Tuning the maximum atomic spin moment of Zr2FeBiTe2 (P-4m2) by biaxial strain in the (001) plane

At which biaxial strain in the (001) plane does the maximum atomic spin moment of Zr2FeBiTe2 (P-4m2) reach 2.341 μB, within 0.009 μB? PBEsol calculations in VASP answer this. No setting other than -3, -1.5, 0, +1.5 and +3 % can be run.

At +1.5 %, the first result is 2.480 μB. Too high. With a single point the direction is unknown, so we try -1.5 %, which gives 2.382 μB. A straight line through the last two runs reaches the target near -2.8 %. The nearest available setting is -3 %, which gives 2.339 μB. The result is close enough to 2.341 μB, and the search ends here.